**Finding the biaxial strain in the (001) plane at which Si7SnC8 (Pm) has the desired density**

At what biaxial strain in the (001) plane does the density of Si7SnC8 (Pm) reach 3.62 g/cm³, within 0.01 g/cm³? This is determined by calculations with GFN1-xTB in tblite. The runs are restricted to the settings -1.5, -0.75, 0, +0.75 and +1.5 %. Intermediate values cannot be computed.

A first run is made at -1.5 %. It gives 3.80 g/cm³. As stretching a crystal usually lowers its density, and the present result is too high, the setting 0 % lies on the appropriate side. Its run gives 3.71 g/cm³. A straight line through the last two runs reaches the target at about +1.50 %. The nearest setting available is +1.5 %, which gives 3.62 g/cm³. Since this is within the tolerance, the search is closed, having taken three runs in total.

A summary of the runs, in the sequence in which they were made, is given below.

| strain (%) | density (g/cm³) |
|---|---|
| -1.5 | 3.80 |
| 0 | 3.71 |
| 1.5 | 3.62 |